The question here is at which pressure the Fermi velocity of CoSi2 (fluorite) reaches 7.48 ×10⁵ m/s, within 0.01 ×10⁵ m/s. We answer it with PBE calculations in CP2K 2026.2. The available settings are limited to 0, 2, 4 and 8 GPa.

We start at 0 GPa and get 7.21 ×10⁵ m/s. The value from the first run, made at one end of the range of settings, is too low. The remaining candidates all lie on one side of it. Taking 2 GPa next, we get 7.28 ×10⁵ m/s.

A linear estimate from the last two runs points to about 7.7 GPa. The nearest setting we can use is 8 GPa, and it gives 7.47 ×10⁵ m/s. The result falls within the tolerance, so the search is finished after three runs.